**Search over biaxial strain in the (110) plane for a chosen minimum direct gap of TeSe2 (P4_32_12)**

The aim is to find the biaxial strain in the (110) plane that brings the minimum direct gap of TeSe2 (P4_32_12) to 0.995 eV, with a tolerance of 0.006 eV. Runs were done with PBE in VASP 6.6.1. The available settings are limited to -1, 0, +1 and +2 %.

A first calculation was made at 0 %, giving 0.928 eV.

Too low a value is obtained. To find the direction, a further run was made at +1 %, with a result of 0.964 eV.

A linear estimate from the last two runs puts the target at about +1.9 %. The closest setting available, +2 %, was used and gives 0.996 eV.

With this, the tolerance is satisfied and the search was stopped.

Each of the runs discussed above is collected in the table that follows, ordered as they were run.

| strain (%) | minimum direct gap (eV) |
|---|---|
| 0 | 0.928 |
| 1 | 0.964 |
| 2 | 0.996 |